For Zn2CdS3 (P3m1), we search for the strain along [1-100] under uniaxial stress that yields a minimum direct gap of 2.312 eV within 0.007 eV, running HSE06@PBE calculations in GPAW. The crystal structures rest on a relaxation with r2SCAN, carried out before the present calculations. Only the settings -3.6, -2.4, -1.2 and 0 % enter the calculations, so the answer must come from among them.

We begin at 0 % and obtain 2.449 eV.
With the first run at the edge of the range and its value too high, every remaining candidate lies on one side. The search turns to -2.4 % and obtains 2.359 eV.
Drawing a straight line through the two latest results puts the target near -3.7 %. At -3.6 %, the closest setting on offer, the result is 2.314 eV.
The value now falls within the tolerance, which ends the search after three runs.